The question is which of 12 sheets that contain selenium reaches a band gap of 0.76 eV, with a tolerance of 0.04 eV. Candidates are calculated individually with rev-vdW-DF2 in Quantum ESPRESSO.

The table lists the mean nearest-neighbour distance of each candidate, taken from earlier calculations.

| candidate | form | mean nearest-neighbour distance (Å) |
|---|---|---|
| GaInSeS | 2 layers | 2.5145 |
| WMoSe2S2 | 2 layers | 2.4544 |
| PtSnSe2S2 | 3 layers | 2.4799 |
| Pb4SeS3 | single layer | 2.7942 |
| Mo2Se3S | single layer | 2.4708 |
| HfSeS | turned 180°, Se over Hf | 2.5885 |
| ZrHf2Se5S | 2 layers | 2.6324 |
| MoSeS | single layer | 2.4534 |
| GaIn5Se4S2 | 2 layers | 2.5737 |
| Pt3Te2Se4 | single layer | 2.5900 |
| GeSe | turned 180°, Ge over Ge | 2.5549 |
| Pd2TeSe3 | 2 layers | 2.4851 |

The candidates are sheets that contain selenium. For such sheets that contain selenium, earlier results link a larger mean nearest-neighbour distance with a smaller band gap in most cases. The choice relies on this link. ZrHf2Se5S is calculated first and gives 0.52 eV. The value falls short of the target, so the search moves to a smaller mean nearest-neighbour distance. GaIn5Se4S2, at 2.5737 Å, gives 0.97 eV. On a linear estimate, the target corresponds to a mean nearest-neighbour distance of about 2.6011 Å. Among the candidates not yet tried, Pt3Te2Se4 is closest with 2.5900 Å. Its result is 0.00 eV. To bring the value up, HfSeS is calculated next, with a smaller mean nearest-neighbour distance of 2.5885 Å. It yields 0.77 eV. This crystal meets the target, which ends the search.